Searching crystals that contain lanthanum for a chosen formation energy

We are looking for a crystal with a formation energy of −0.80 eV/atom, within 0.10 eV/atom, among 10 crystals that contain lanthanum. The formation energy of each candidate is calculated with r2SCAN in the unnamed code, one by one. From previous calculations, the candidates have these values of volume per atom:

\begin{tabular}{lrr}
\hline
candidate & structure & volume per atom (Å³) \\
\hline
La2ZnAg2Sn & Pc & 25.108 \\
LaY4N5 & R-3m & 15.408 \\
LaYAl2O6 & P-3m1 & 12.625 \\
Li2La2Si3O10 & I4/mmm & 10.354 \\
LaCdGe & P6\_3mc & 25.789 \\
Cs2LiLaCl6 & Fm-3m & 30.862 \\
LaSi & Cmcm & 25.890 \\
ThLaZn & Ima2 & 27.539 \\
LaRhGe3 & I4mm & 19.851 \\
LaCoO3 & cubic perovskite & 11.082 \\
\hline
\end{tabular}

Previous results give us a rule of thumb for crystals that contain lanthanum. When their volume per atom is larger, their formation energy is mostly higher too, and this guides the choice.

Our first calculation, for LaYAl2O6, gives −3.41 eV/atom. Since the value falls short, we look for a larger volume per atom and choose ThLaZn, with 27.539 Å³. Its result is −0.14 eV/atom. Drawing a straight line through the last two points suggests a volume per atom of roughly 24.529 Å³. The nearest remaining candidate is La2ZnAg2Sn (25.108 Å³), which gives −0.46 eV/atom. That is too high, so the next pick has a smaller volume per atom: LaRhGe3, at 19.851 Å³. It gives −0.80 eV/atom. So this is the crystal we set out to find, and it took four runs to get there.